At which share of In replaced by Ga does the Young's modulus of InAs (zinc blende) come to 82 GPa, within 1 GPa? Calculations with PET-OMAD-S, run in UPET 0.3.1, are used to find out. Runs can be carried out at 0, 25, 50, 75 and 100 %, and nowhere in between.

The search begins at 0 %, which gives 68 GPa. With the first result too low at an end of the range, only one side of the settings was left to try. Setting 50 % came next and yielded 75 GPa.

A straight line through the last two runs reaches the target at about 100 %. The nearest available setting is 100 %, which gives 94 GPa. The last two runs, joined by a straight line, reach the target at approximately 68 %. The next run is therefore at 75 %, which gives 83 GPa. That is close enough to the target of 82 GPa, and the search stops after four runs.

Below is the full set of runs, listed in the order performed.

\begin{tabular}{lr}
\hline
share replaced (\%) & Young's modulus (GPa) \\
\hline
0 & 68 \\
50 & 75 \\
100 & 94 \\
75 & 83 \\
\hline
\end{tabular}